# Search over biaxial strain in the (010) plane for a target strain normal to the plane in ZrTaC2 (Pmm2)

Using VASP 6.6.1 with PBE, we locate the biaxial strain in the (010) plane at which ZrTaC2 (Pmm2) reaches a strain normal to the plane of -0.28 % to within 0.05 %. The available settings are limited to -1, -0.5, +0.5 and +1 %.

We start at -1 % and obtain 0.56 %. The current value is too high. Since a crystal that is stretched in a plane usually gets thinner across it, the next run uses +0.5 % and gives -0.27 %. This value is within the tolerance, which ends the search.